**Longitudinal speed of sound across crystals that contain magnesium**

The aim is a longitudinal speed of sound of 7.85 km/s, within 0.20 km/s, among 10 crystals that contain magnesium. Each candidate gets its own PBEsol calculation in Quantum ESPRESSO.

Known mean nearest-neighbour distances of the candidates, taken from earlier calculations:

| candidate | structure | mean nearest-neighbour distance (Å) |
|---|---|---|
| Mg2TiGeO6 | R3 | 1.90 |
| K2Mg2SbP | Imma | 2.95 |
| BaMg2Si2 | I4/mmm | 2.78 |
| LiMg | CsCl type | 2.95 |
| MgCdHgS3 | P3m1 | 2.49 |
| Mg3SeS2 | I-4m2 | 2.47 |
| MgZnAl2Ga2O8 | Imm2 | 1.94 |
| MgHgS2 | P3m1 | 2.48 |
| MgZnO2 | P-4m2 | 1.97 |
| MgZnO2 | P4/nmm | 2.11 |

Among crystals that contain magnesium, a larger mean nearest-neighbour distance has mostly gone with a lower longitudinal speed of sound in earlier results, so the choice is made with that in mind.

Starting with Mg2TiGeO6, the result is 8.16 km/s. Above target, so the next pick is MgZnAl2Ga2O8, whose mean nearest-neighbour distance, 1.94 Å, is larger. Result: 7.93 km/s. This is the crystal we were looking for, so the search stops here.